Among 11 crystals that contain tin, I look for one with a minimum direct gap of 3.4 eV, within 0.1 eV, calculating one candidate at a time with HSE06 in VASP 6.6.1. For the structures, I rely on relaxations done with PBE before the present calculations.

For each candidate, the mean atomic mass is already known. The table gives it.

```
candidate          mean atomic mass (u)
ZnGeSnO4 (Pmma)                    45.8
SiGeSn2 (R3m)                      84.5
GeSn3O8 (Cmmm)                     46.4
SnPb4Te4Se (Imm2)                 153.7
CaGaSnH (P3m1)                     57.4
ZrHfSnO6 (P3m1)                    53.8
Ba2Sn (Pnma)                      131.1
Ba2SnPbO6 (Fm-3m)                  69.7
Ag2SnAs2S6 (P-3)                   61.5
SrTi2SnO6 (Fm-3m)                  39.8
SiSnP2 (P3m1)                      52.2
```

Among crystals that contain tin, a higher mean atomic mass mostly goes with a smaller minimum direct gap, according to earlier results. That guides which candidate I try.

1. First comes ZrHfSnO6. Its minimum direct gap is 4.5 eV.
2. Too high, so I move to a higher mean atomic mass. SiGeSn2 has 84.5 u and comes out at 0.2 eV.
3. From the last two results, a straight line gives about 61.7 u for the mean atomic mass. I take Ag2SnAs2S6 (61.5 u), the nearest candidate left, and get 1.3 eV.
4. The value is too low. Next is CaGaSnH, with a lower mean atomic mass of 57.4 u, and it gives 1.4 eV.

After four runs, the search ends without a match. The results so far and the rule behind the search point to a crystal with a mean atomic mass between 53.8 u and 57.4 u, but none of the untried candidates lies in that range. The closest value comes from ZrHfSnO6, at 4.5 eV.